**Selecting from films that contain oxygen by their electron affinities**

This section searches 8 films that contain oxygen for one with an electron affinity of 1.18 eV, to within 0.20 eV. Candidates are calculated one at a time with r2SCAN in VASP. The crystal structures were not relaxed with the method used for the properties but, in a preceding step, with PBEsol. For each candidate, the band gap is already known from earlier calculations. These values are listed below.

| candidate | crystal structure | film | band gap (eV) |
|---|---|---|---|
| SnSiO4(010) | Pc | 5.3 Å | 3.320 |
| Lu2O3(0001) | P-3m1 | 5.6 Å | 4.427 |
| La2O3(0001) | P-3m1 | 12.1 Å | 4.481 |
| ZnSiO3(100) | C2/m | 11.8 Å | 2.019 |
| NbNO(010) | P2_1/c | 10.0 Å | 1.083 |
| Hf2Ti2SO7(100) | – | 8 Å, S at the surface | 3.282 |
| CaO(001) | rock salt | 7.2 Å | 3.342 |
| TiVO4(100) | Cmmm | 12.9 Å | 0.218 |

The choice was guided by a trend seen in earlier results for films that contain oxygen, namely that a larger band gap mostly comes with a smaller electron affinity.

1. Starting with NbNO(010), the calculated electron affinity is 2.03 eV.
2. As this is above the target, the next candidate is ZnSiO3(100), whose band gap of 2.019 eV is larger. Its calculation yields 4.62 eV.
3. With ZnSiO3(100), the result moved in the direction opposite to the one suggested by the band gap. The rule of thumb is thus only approximate, and the search proceeds. Since the result lies above the target, the next candidate should have a larger band gap. This is La2O3(0001), with 4.481 eV, and its calculation gives 1.23 eV.

The result agrees with the target of 1.18 eV within the tolerance, and the search among the crystals ends here.